Crystals of space group Cmc2_1 that contain nitrogen: selection by band gap

Among 10 crystals of space group Cmc2_1 that contain nitrogen, a crystal is sought whose band gap equals 2.98 eV, within 0.20 eV. Each candidate is calculated in turn with PBE in the unnamed plane-wave code. The table below gives the mean atomic mass of each candidate, which is available in advance.

| candidate | mean atomic mass (u) |
|---|---|
| Al2InN3 | 35 |
| In3BN4 | 51 |
| ScIn2N3 | 53 |
| Si2N2O | 20 |
| Al2BN3 | 18 |
| AlIn2N3 | 50 |
| B3PN2 | 15 |
| Ga3PN2 | 45 |
| Sc3BN4 | 25 |
| Ti2SN2 | 31 |

For crystals of space group Cmc2_1 that contain nitrogen, earlier results indicate that the band gap is mostly smaller where the mean atomic mass is higher. This trend guides the choice.

Calculation begins with In3BN4, which gives 0.22 eV.

A lower mean atomic mass is needed after this low result, and Sc3BN4, at 25 u, is calculated next, giving 0.82 eV.

Too low a result leads to B3PN2, a candidate with a lower mean atomic mass (15 u). The calculation gives 3.06 eV.

The result matches the target of 2.98 eV within the tolerance, so this is the crystal that was looked for.